### Matching a wanted minimum direct gap within a set of crystals that contain selenium

Using r2SCAN in VASP 6.6.1, we calculate the minimum direct gap of 9 crystals that contain selenium one by one until a value of 0.41 eV, within 0.05 eV, turns up. Before these calculations, the structures were relaxed with LDA. The mean atomic mass of each candidate is already known and listed below:

```
candidate           mean atomic mass (u)
MgHgSe2 (R3m)                       95.7
Pb5SeS4 (I4/mmm)                   124.3
Mg3ZnSe4 (P4/mmm)                   56.8
PbSe (rock salt)                   143.1
Mg6ZnCdSe8 (Cmmm)                   59.7
AlInSe3 (P6_3/mmc)                  75.7
Rb2CdSe2O6 (R-3m)                   48.8
Bi2Se3 (Pnma)                      131.0
ZnCd2SeS2 (Cm)                      72.2
```

Earlier results for crystals that contain selenium point to a trend. A higher mean atomic mass mostly comes with a smaller minimum direct gap, so we pick candidates accordingly. First up is AlInSe3, which gives 0.54 eV. That result is too high, so a crystal with a higher mean atomic mass comes next: MgHgSe2, whose mean atomic mass is 95.7 u. It gives 0.72 eV. The rule of thumb fails for MgHgSe2, whose result moved away from the target. The mean atomic mass alone does not settle it, so we keep going. Since the result is too high, the search turns to Pb5SeS4, whose mean atomic mass is higher at 124.3 u. Its result is 0.41 eV. That matches the target within the tolerance. This crystal is the one we were looking for.